# Search among crystals that contain nickel for a set maximum atomic spin moment

Using GPAW 26.7.0 with revPBE, candidates among 9 crystals that contain nickel are calculated one by one until one has a maximum atomic spin moment of 3.8 μB, within 0.1 μB. Before these calculations, all structures had been relaxed using PBE.

From previous calculations, the density of states near the Fermi level of each candidate is listed below.

| candidate | structure | DOS within 0.2 eV of the Fermi level (states/eV per atom) |
|---|---|---|
| FeCo2Ni | P4mm | 0.8 |
| MnFeNi2 | P4/mmm | 0.8 |
| Co2Ni2PtSi3 | Pm | 0.7 |
| Mn2NiAuPb2 | R3m | 0.5 |
| CoNiO2 | R-3m | 0.7 |
| Mn2NiAuBi2 | R3m | 0.2 |
| Fe2Ni | I4/mmm | 0.8 |
| Mn2NiAuSb2 | R3m | 0.2 |
| Mn2NiAuAs2 | R3m | 0.2 |

Earlier results for crystals that contain nickel show that those with a higher density of states near the Fermi level mostly have a smaller maximum atomic spin moment. This guides the choice. Run 1 is MnFeNi2. Result: 3.3 μB. The result lies below the target. The next candidate therefore has a lower density of states near the Fermi level: Co2Ni2PtSi3, at 0.7 states/eV per atom, which gives 0.9 μB. The result for Co2Ni2PtSi3 moved away from the target, against the rule of thumb. So the density of states near the Fermi level is not all that counts. To bring the value up, Mn2NiAuBi2 is chosen (density of states near the Fermi level 0.2 states/eV per atom, lower). Result: 4.0 μB. The result is above target. Next comes Mn2NiAuPb2, whose density of states near the Fermi level is higher at 0.5 states/eV per atom, and it gives 3.9 μB. This is the crystal that was looked for, so the search stops here.